**Finding the biaxial strain in the (0001) plane that gives GaAlN2 (R-3m) a target density**

I searched for the biaxial strain in the (0001) plane at which the density of GaAlN2 (R-3m) comes to 5.82 g/cm³, with a tolerance of 0.02 g/cm³, running LDA in GPAW. I can only run the calculations at -2, -1, 0, +1 and +2 %, so the answer has to come from one of those settings.

First I tried 0 %. That gives 5.93 g/cm³. So far the value is too high. We know that stretching a crystal usually lowers its density, so the next setting I tried was +2 %. It gave 5.73 g/cm³. The straight line through the last two results hits the target around +1.1 %. The closest setting is +1 %, and that gives 5.83 g/cm³. This is close enough to 5.82 g/cm³, so no further runs were needed.